At which strain along [001] under uniaxial stress does the minimum direct gap of Ge4Se3S (Pm) reach 1.010 eV, within 0.004 eV? Calculations with rev-vdW-DF2 in VASP answer this. Calculations are available only at the following settings: -1, -0.5, 0, +0.5 and +1 %.

Starting at 0 %, we find 0.986 eV. The value is too low. Since one run alone does not show which way to go, we make a second at +1 %, which gives 0.958 eV. A linear estimate from the last two runs places the target near −0.86 %. We take the nearest available setting, −1 %, and obtain 1.039 eV. Drawing a straight line through the last two results, we expect the target at about −0.28 %. The closest setting we can use is −0.5 %. It gives 1.010 eV. That is within the tolerance, and the search stops here.